It is to be found which of 12 crystals of space group P-6m2 that contain germanium reaches a bulk modulus of 186.08 GPa to within 5.00 GPa. For this, MACE-MPA-0 calculations in MACE are run on one candidate at a time. For each candidate, the mean nearest-neighbour distance has been determined in earlier calculations. These values are collected in the table below.

| candidate | mean nearest-neighbour distance (Å) |
|---|---|
| NdMn6SiGe5 | 2.556 |
| HfCo6Si2Ge4 | 2.404 |
| CdAu2Ru2Ge | 2.664 |
| CdAu2Pt2Ge | 2.725 |
| ZrFe6SiGe5 | 2.483 |
| Na6GeSe | 2.972 |
| SiGe3 | 2.436 |
| ScTaGeO | 2.359 |
| Ge3Pb | 2.540 |
| HfCo6Si3Ge3 | 2.400 |
| YMn6Si3Ge2Sn | 2.551 |
| LuGaGe | 2.639 |

In choosing candidates, use is made of earlier results for crystals of space group P-6m2 that contain germanium, in which a lower bulk modulus was mostly found where the mean nearest-neighbour distance was larger.

A first calculation was made for Ge3Pb, giving 47.48 GPa. To bring the result up, a candidate with a smaller mean nearest-neighbour distance is needed. The next calculation is for HfCo6Si3Ge3, with a mean nearest-neighbour distance of 2.400 Å, and gives 198.96 GPa. A linear estimate from the last two results places the target near a mean nearest-neighbour distance of 2.412 Å. The closest remaining candidate is HfCo6Si2Ge4, at 2.404 Å, for which 183.06 GPa was obtained. This is the crystal that was looked for, and no further candidates are examined. In total, three runs were required.